Using PBEsol in CP2K 2026.2, we looked for the biaxial strain in the (0001) plane at which the mean nearest-neighbour distance of GeSb2Te4 (R-3m) comes to 3.0318 Å, allowing a deviation of 0.0020 Å. The available runs are restricted to -2.4, -1.2, 0, +1.2 and +2.4 %, and intermediate settings were not computed.

We started at 0 %, which gives 3.0204 Å. Given that stretching a crystal usually moves its atoms apart, a value that is too low points toward +1.2 %, and the run there gave 3.0320 Å. This is within the tolerance, which ends the search after two runs.